Tuning the band gap of WSeS (P6_3mc) by biaxial strain in the (0001) plane

Target: band gap of WSeS (P6_3mc) equal to 0.87 eV, within 0.01 eV. The biaxial strain in the (0001) plane needed is found from LDA calculations in Elk 10.4.9. Relaxation of the structures had been done with r2SCAN+D3(BJ) in advance. No settings other than -1, 0, +1 and +2 % can be run.

The first run is made at +1 %. Result: 0.85 eV. Below target. To learn the direction, -1 % is tried next: 0.89 eV. A straight line through the last two runs reaches the target at about 0.0 %. The nearest available setting, 0 %, gives 0.87 eV. The value is within the tolerance, and the search was stopped here, after three runs.